We look for the biaxial strain in the (001) plane at which V3B4 (Immm) has a density of 5.43 g/cm³. A deviation of up to 0.01 g/cm³ is accepted. The calculations use PBEsol in VASP 6.6.1. Runs can be carried out at -1.6, -0.8, 0, +0.8 and +1.6 % and at no other settings.

The first run is at −0.8 %. It gives 5.65 g/cm³.

The current value is too high. From physics, stretching a crystal usually lowers its density. The search therefore moves to +0.8 %. This run gives 5.50 g/cm³.

By a linear estimate, the target lies at about +1.55 %. We take the nearest available setting, +1.6 %. The result is 5.43 g/cm³.

The result lies within the tolerance. The search took three runs in total.